The longitudinal speed of sound of crystals of space group R3m and the search for a match

Which of 17 crystals of space group R3m comes to a longitudinal speed of sound of 6.495 km/s, within 0.200 km/s, is found by calculating the candidates one after another with PET-OMat-S in UPET 0.3.1.

Earlier calculations already provide the mean nearest-neighbour distance of each candidate, as listed below.

```
candidate	mean nearest-neighbour distance (Å)
V2GaC	2.193
AlCdAsSe	2.509
Al3Ga2Sb3As2	2.577
GePbTeS	2.847
NbGaCS	2.263
Nb3Mn3Al2	2.600
Co2Ni2RuSi10	2.327
MgAlInO4	1.961
Zn4CdSe3S2	2.430
TaNb2VN4	2.144
Zn2NiAuGe2	2.454
CrCdTe2	2.745
Si9Pb	2.389
Al7As5P2	2.438
FeNi2Pt	2.527
HfTiN2	2.038
In2Au2SnSb	2.913
```

In earlier results for crystals of space group R3m, the mean nearest-neighbour distance and the longitudinal speed of sound have mostly moved in opposite directions, so that a larger mean nearest-neighbour distance meant a lower longitudinal speed of sound. The search follows this trend. We start with Al7As5P2. Its longitudinal speed of sound is 6.224 km/s. This is too low, so the next candidate should have a smaller mean nearest-neighbour distance: Si9Pb, with 2.389 Å. It gives 6.202 km/s. Contrary to what the mean nearest-neighbour distance suggested, Si9Pb takes the result further from the target. The rule of thumb has its limits, and we carry on. Since the value falls short, the search moves to Co2Ni2RuSi10, whose mean nearest-neighbour distance of 2.327 Å is smaller. It gives 6.445 km/s. That result lies within the tolerance, which makes this crystal the one being sought. The search ends after three runs.